### Selecting from crystals that contain lithium on the basis of band gap

One at a time, 10 crystals that contain lithium are calculated with SCAN in GPAW 26.7.0 until one shows a band gap of 3.568 eV, within 0.200 eV. Structural relaxation preceded these calculations and was done with PBEsol.

The table below lists the mean atomic mass, already known, for each candidate.

| candidate | structure | mean atomic mass (u) |
|---|---|---|
| BaLi2Ga2 | I4/mmm | 58 |
| LiAlO2 | P6_3/mmc | 16 |
| LiNbO3 | R-3 | 30 |
| Li2CuO2 | Immm | 22 |
| LiIr | WC type | 100 |
| Li4ZrTiO6 | C2 | 22 |
| Li8PbO6 | R-3 | 24 |
| LiGe2N3 | Cmc2_1 | 32 |
| LiBiO3 | R3c | 53 |
| LiInTe2 | P3m1 | 94 |

The choice is guided by earlier results for crystals that contain lithium: in these, a higher mean atomic mass mostly comes with a smaller band gap. To begin with, LiNbO3 is calculated and yields 4.477 eV. With the result above the target, LiBiO3 is chosen for its higher mean atomic mass of 53 u. It gives 1.070 eV. By a linear estimate from the last two results, the target corresponds to a mean atomic mass of about 36 u. The closest remaining candidate, LiGe2N3 at 32 u, gives 3.396 eV. The crystal thus meets the target within the tolerance, and the search ended.